# Search over strain along [100] under uniaxial stress for a target transverse strain of AlGa6InN8 (Cm)

This search looks for the strain along [100] under uniaxial stress that gives AlGa6InN8 (Cm) a transverse strain of 0.33 %, within 0.07 %. All runs use PET-OMAD-S in UPET. The choice is limited to -3, -1.5, +1.5 and +3 %. Runs at other settings are not possible.

First setting +1.5 %. The value comes out as -0.35 %.
Current value: too low. Since a crystal that is stretched in one direction usually shrinks across it, the search moves toward -3 %. The run at -3 % gives 0.73 %.
A straight line through the last two runs reaches the target at about -1.3 %. The nearest available setting is -1.5 %. It gives 0.36 %.
The value is within the tolerance. The target was 0.33 %. Runs made: three runs.